Searching crystals that contain titanium for a wanted density of states at the Fermi level

We search 13 crystals that contain titanium for a density of states at the Fermi level of 0.75 states/eV per atom. The tolerance is 0.05 states/eV per atom. Candidates are calculated one at a time with r2SCAN in the unnamed plane-wave code.

Earlier calculations give the volume per atom of each candidate. The table lists these values.

| candidate | volume per atom (Å³) |
|---|---|
| Ti2Fe4SnC (P4/mmm) | 11.62 |
| TiSi2 (Immm) | 13.93 |
| TiTa (P3m1) | 17.88 |
| Sr2TiRuO6 (I4/m) | 11.99 |
| Ti4In2CO (P-3m1) | 14.65 |
| Ti3Ni3SiGe2 (P-62m) | 13.42 |
| TiWSi4 (F222) | 13.66 |
| Ti3W3SiGe2 (P-62m) | 15.40 |
| TiTa (CsCl type) | 17.38 |
| TiN (rock salt) | 9.48 |
| TiTaRu2 (Heusler) | 15.07 |
| ZrTi2N3 (Immm) | 10.42 |
| TiNb3N4 (Imm2) | 10.57 |

Earlier results for crystals that contain titanium show a trend. Those with a larger volume per atom mostly have a higher density of states at the Fermi level. We use this to guide the choice. The search begins with TiTa (CsCl type), which gives 2.07 states/eV per atom. Too high. The next choice is TiNb3N4, whose volume per atom is smaller, at 10.57 Å³. Its result is 0.46 states/eV per atom. Linear estimate from the last two results: volume per atom about 11.80 Å³. Closest remaining candidate Ti2Fe4SnC (11.62 Å³) gives 0.06 states/eV per atom. The result for Ti2Fe4SnC moved away from the target, against the rule of thumb. So the volume per atom is not all that counts. The search continues. We are below the target. We pick a crystal with a larger volume per atom. That is TiTaRu2, with 15.07 Å³, and it gives 0.74 states/eV per atom. The target was 0.75 states/eV per atom. This crystal meets it, so the search stops here.